## Identifying a crystal with a given maximum zone-centre phonon frequency without LO shift among crystals that contain iodine

Which of 12 crystals that contain iodine has a maximum zone-centre phonon frequency without LO shift of 717.3 cm⁻¹ (tolerance 10.0 cm⁻¹)? Candidates are evaluated sequentially with PBE in Quantum ESPRESSO. Known values of mean atomic mass for all candidates are as follows.

```
candidate          mean atomic mass (u)
Mg2PI (P3m1)                       51.6
Na3SI (R3m)                        45.6
Na3LiI4 (P-43m)                    72.9
LaI3 (P6_3/m)                     129.9
K2CaIN (P4/mmm)                    51.8
RbKIBr (P4/mmm)                    82.8
TlI (zinc blende)                 165.6
LiCuIBr (R3m)                      69.3
Na3I2Br (P-3m1)                    67.1
KIO3 (R3m)                         42.8
CdPbI4 (P4/mmm)                   137.9
LiI (wurtzite)                     66.9
```

Among crystals that contain iodine, previous calculations indicate that those with a higher mean atomic mass mostly have a lower maximum zone-centre phonon frequency without LO shift, which is used to select the next candidate. The first candidate, TlI, gives a maximum zone-centre phonon frequency without LO shift of 59.4 cm⁻¹. The last value lies below the target. Moving to a lower mean atomic mass, KIO3 (42.8 u) is calculated, and 712.8 cm⁻¹ is obtained. The crystal therefore matches the target of 717.3 cm⁻¹ within tolerance, after two runs.